Dependence of the density of Cd4Se3S (Pmm2) on the share of Se replaced by Te

The question here is which share of Se replaced by Te gives Cd4Se3S (Pmm2) a density of 5.54 g/cm³, within 0.01 g/cm³. It is answered by a series of Stillinger-Weber calculations in LAMMPS. Calculations are available only at the settings 0, 33.3, 66.7 and 100 %.

The initial run is made at 33.3 % and gives 5.61 g/cm³. Since the result is too high and its dependence on the setting is not yet known, a second calculation is made at 100 %, giving 5.70 g/cm³. The last step went in the wrong direction, so the next run is made on the other side, at 0 %. It gives 5.54 g/cm³. This is close enough to the target of 5.54 g/cm³, and the search stops.